Finding the strain along [100] under uniaxial stress that gives YSc5N6 (C2/m) a wanted volume per atom

We want to find the strain along [100] under uniaxial stress at which the volume per atom of YSc5N6 (C2/m) reaches 11.84 Å³, within 0.01 Å³. To answer this, we run calculations with PBEsol in the unnamed plane-wave code. Our runs are limited to the settings 0, +1, +2 and +3 %.

We begin with a run at 0 %, which gives 11.69 Å³. The current value is too low, and stretching a crystal usually gives it more volume. The next setting is therefore +1 %. It returns 11.76 Å³. The last two runs suggest, by a straight line, that the target lies at about +2.1 %. We therefore run at +2 %, the closest available choice, and get 11.83 Å³. The search stops here, with three runs in total, because this value matches 11.84 Å³ closely enough.